**Biaxial strain in the (10-10) plane and the mean nearest-neighbour distance of SiO2 (P6_3/mmc)**

This search determines the biaxial strain in the (10-10) plane that brings the mean nearest-neighbour distance of SiO2 (P6_3/mmc) to 1.5722 Å (tolerance 0.0008 Å). Each run is a non-SCC DFTB calculation in DFTB+. Runs are available only at -1.6, -0.8, 0, +0.8 and +1.6 %.

The first run, at -0.8 %, gives 1.5761 Å.

The current value is too high, and stretching a crystal usually moves its atoms apart. This points to -1.6 % as the next setting. It gives 1.5719 Å. This is within the tolerance, and the search ends.